**The mean nearest-neighbour distance of Al6NiCu (P-6m2) as a function of pressure**

The question addressed here is at which pressure the mean nearest-neighbour distance of Al6NiCu (P-6m2) equals 2.40 Å to within 0.01 Å. Calculations with LDA in VASP are used to answer it. The available runs are restricted to the settings 0, 3, 6 and 12 GPa.

The initial run is made at 0 GPa and gives 2.45 Å. As the current value is too high and pressure usually brings the atoms closer together, the search moves to 3 GPa. The result there is 2.42 Å. Drawing a straight line through the two most recent results gives about 5.0 GPa for the target. The run at 6 GPa, the nearest available setting, gives 2.40 Å. This lies within the tolerance, and the search is complete after three runs.